Among 14 crystals that contain oxygen, we look for one with an effective hole mass of 2.38 mₑ, to within 0.07 mₑ. Candidates are calculated one after another with PBE in VASP. The structures used here are those relaxed with PBEsol. Previous calculations provide the minimum direct gap of all candidates. They are collected in the following table.

| candidate | minimum direct gap (eV) |
|---|---|
| HfGeO4 (P-42_1m) | 2.500 |
| MgTiTa2O8 (P2) | 2.849 |
| MgZrAl2O6 (P4/mmm) | 2.695 |
| NbBiO4 (Cmmm) | 1.281 |
| Y2GaInO6 (P-6m2) | 2.713 |
| BaTaSbO6 (P312) | 2.774 |
| MgZrTa2O8 (P2) | 3.911 |
| CdHgW2O8 (P2) | 2.538 |
| ZrSnPb2O6 (I4mm) | 2.703 |
| LiZnPO4 (I-4) | 5.189 |
| MgHfTa2O8 (P2) | 4.014 |
| Nb2O5 (Cmmm) | 2.031 |
| CaZr2PbO6 (Amm2) | 3.386 |
| HfSiO4 (P2) | 4.739 |

Earlier results for crystals that contain oxygen show that those with a larger minimum direct gap mostly have a larger effective hole mass. This guides the choice of the next candidate.

The first candidate is Nb2O5. Its effective hole mass comes out at 2.13 mₑ. The last result is too low, so the next candidate has a larger minimum direct gap: HfGeO4, with 2.500 eV. It gives 1.95 mₑ. The rule of thumb fails for HfGeO4, whose result moved away from the target. So the minimum direct gap is not sufficient as a guide, and the search proceeds. To raise the result, MgTiTa2O8 is taken next, with a larger minimum direct gap of 2.849 eV. It gives 2.03 mₑ. A straight line through the last two results puts the target at a minimum direct gap of about 4.376 eV. Of the remaining candidates, MgHfTa2O8 comes nearest (4.014 eV). It gives 2.23 mₑ. A line through the last two points meets the target at a minimum direct gap of about 4.888 eV. HfSiO4, with 4.739 eV, lies closest and yields 2.34 mₑ. This is the crystal that was looked for. The search took five runs.